# Screening crystals of three elements for a given density

The aim of this search is a density of 3.9 g/cm³ within 0.1 g/cm³ among 9 crystals of three elements. The density of each candidate was calculated individually with r2SCAN in VASP 6.6.1. Each candidate's mean atomic mass is known in advance, as shown in the table below.

| candidate | structure | mean atomic mass (u) |
|---|---|---|
| MgCdO2 | P3m1 | 42.2 |
| LuMgZn2 | Heusler | 82.5 |
| CsTlCl3 | Fm-3m | 88.7 |
| TaVO5 | Pnma | 44.6 |
| La2NiO4 | I4/mmm | 57.2 |
| TlAg2Se2 | I4/mmm | 115.6 |
| SrGa2P2 | P6_3/mmc | 57.8 |
| Si7SnC8 | P3m1 | 25.7 |
| Ta2NbN3 | P-6 | 82.8 |

For crystals of three elements, earlier calculations show that the density mostly rises with the mean atomic mass: a higher mean atomic mass usually comes with a higher density. This guided my choice. The first candidate is MgCdO2, whose density comes out as 5.0 g/cm³. To bring the result down, I turned to Si7SnC8, which has a lower mean atomic mass of 25.7 u. Its result is 3.9 g/cm³. The search therefore ends here, with this crystal as the one sought.